Question: which of 12 crystals that contain indium has a band gap of 0.401 eV, within 0.030 eV? The band gap is calculated with PBE+D3 in SIESTA, one candidate at a time. The geometries come from an earlier relaxation with PBE+D3(BJ).

Known beforehand: the mean atomic mass of every candidate.

| candidate | mean atomic mass (u) |
|---|---|
| GaIn3Te4 (Cm) | 115.57 |
| Ga3In9TeSe6S5 (P31m) | 83.51 |
| GaIn3TeSe2S (P31m) | 91.47 |
| Ga3InS4 (P3m1) | 56.53 |
| Ga5InSe4S2 (Cm) | 70.29 |
| GaIn3Se4 (Cm) | 91.26 |
| InTe (P6_3/mmc) | 121.21 |
| AlInS3 (Cm) | 47.60 |
| Ga3InTe4 (P3m1) | 104.30 |
| InSe (P6_3/mmc) | 96.90 |
| Ga3InSe4 (P3m1) | 79.98 |
| Ga6In2Se5S3 (P3m1) | 71.19 |

For crystals that contain indium, a higher mean atomic mass mostly goes with a smaller band gap. We use this to pick the next candidate. The search begins with GaIn3Te4, whose band gap is 0.152 eV. Since the result is too low, the next candidate has a lower mean atomic mass. This is Ga3InTe4, with 104.30 u. Its result: 0.279 eV. From the last two results, a straight line gives a mean atomic mass of about 93.47 u. The candidate GaIn3TeSe2S, at 91.47 u, is nearest. It gives 0.433 eV. A straight line through the last two results puts the target at a mean atomic mass of about 94.14 u. Of the candidates left, InSe comes nearest, at 96.90 u. It gives 0.418 eV. This is the crystal that was sought.